Target defect formation energy: a search among aluminium vacancies

Search over 10 aluminium vacancies. Target defect formation energy: 6.275 eV within 0.500 eV. Each candidate is a separate r2SCAN calculation in the unnamed plane-wave code. The outward shift of the neighbours of each candidate is known from earlier calculations. The table below lists them.

| candidate | crystal structure | defect | mean outward shift of neighbours (Å) |
|---|---|---|---|
| Nb3AlC2 | P6_3/mmc | Al vacancy, cell of 47 atoms | 0.0 |
| Mg2Al3GaO8 | R-3m | Al vacancy, cell of 27 atoms | 0.2 |
| AlAs | NiAs type | Al vacancy, cell of 71 atoms | 0.0 |
| ScAl3N4 | Pm-3m | Al vacancy, cell of 31 atoms | 0.2 |
| Al3NiCu2 | P2/m | Al vacancy (next to 6 Cu and 2 Ni), cell of 23 atoms | -0.2 |
| Al2Ga2SnO8 | C2/m | Al vacancy, cell of 38 atoms | 0.2 |
| ThAl4C4 | I4/m | Al vacancy, cell of 26 atoms | 0.1 |
| Ca2Al3As3 | P4mm | Al vacancy (10-fold site), cell of 31 atoms | 0.1 |
| AlGaPN | Pmm2 | Al vacancy, cell of 31 atoms | 0.3 |
| Zr6Al2Fe | P-62m | Al vacancy, cell of 26 atoms | 0.0 |

Earlier results for aluminium vacancies show a trend. Those with a larger outward shift of the neighbours mostly have a higher defect formation energy. This guides the choice of the next candidate. The search starts with the Al vacancy in AlAs, which gives 0.992 eV. Too low. So the next pick has a larger outward shift of the neighbours. The Al vacancy in Mg2Al3GaO8, with 0.2 Å, gives 12.579 eV. The value is too high, so the search moves to a smaller outward shift of the neighbours. The Al vacancy in ThAl4C4 has 0.1 Å, and its result is 6.252 eV. This is the crystal the search was for. The search ends.